### Finding the biaxial strain in the (0001) plane that sets the mean nearest-neighbour distance of SrMg2As2 (P-3m1)

For SrMg2As2 (P-3m1), the mean nearest-neighbour distance should be 2.745 Å, within 0.003 Å. Which biaxial strain in the (0001) plane gives this? PET-OMat-S calculations in UPET 0.3.1 are used to find out. The available settings are -3, -2, -1 and 0 %, and no others.

At -1 %, the first run gives 2.784 Å. The current value is too high. Physics tells us that stretching a crystal usually moves its atoms apart. This points to -2 %, which gives 2.764 Å. Draw a straight line through the last two results. It meets the target near -2.9 %. So the next run is at -3 %, which gives 2.745 Å. This is within the tolerance. The search ends.

The table below lists all runs in the order in which they were made.

```
strain (%)	mean nearest-neighbour distance (Å)
-1	2.784
-2	2.764
-3	2.745
```